Given 16 crystals that contain gold, we look for one whose transverse speed of sound equals 2.8 km/s within 0.1 km/s, calculating candidates one by one with MACE-MPA-0 in MACE 0.3.16. The mean atomic mass is already known for each candidate:

```
candidate      structure  mean atomic mass (u)
FeAu3               C2/m                161.69
In2Ni3Au2             Cm                114.24
AgAu2Pt             P2/m                174.22
FeNiAu2           P4/mmm                127.12
LiAuTe              Fddd                110.50
LaNi4Au            P-6m2                 95.11
Hf4Al6CuAu          C2/m                 94.70
LaInAu             P-62m                150.23
CuAu5Sn6            C2/m                146.72
Be4CdAu3              R3                 92.42
ScAu2BiO4          P-3m1                 88.98
Ni2AgAu             P2/m                105.56
CuAuSn2            P-3m1                124.48
CuAu2Sn3           P-6m2                135.60
Ni7Au              Fm-3m                 75.98
Ga2Au       antifluorite                112.14
```

For crystals that contain gold, earlier results indicate that the transverse speed of sound is mostly lower where the mean atomic mass is higher. The choice of candidates follows this trend.

The first candidate is FeNiAu2. Its transverse speed of sound comes out as 1.9 km/s.

The result falls short of the target. We therefore choose Ni7Au, whose mean atomic mass is lower (75.98 u), and obtain 2.8 km/s.

The search therefore ends with this crystal.